The target is a pressure of 7.77 GPa for GaP (zinc blende), with a tolerance of 0.40 GPa. The isotropic strain is varied between runs, each calculated with r2SCAN in the unnamed plane-wave code. At settings other than -3, -2.5, -2, -1.5, -1 and -0.5 %, no runs could be done.

A first run is made at -0.5 %. It gives 1.37 GPa. It is known that compressing the lattice raises the pressure. With the current value too low, the search therefore moves to -2 %, where the result is 6.08 GPa. A straight line fitted through the two latest points meets the target near -2.54 %. The closest setting available, -2.5 %, yields 7.87 GPa. With this value the tolerance is met, and the search is complete.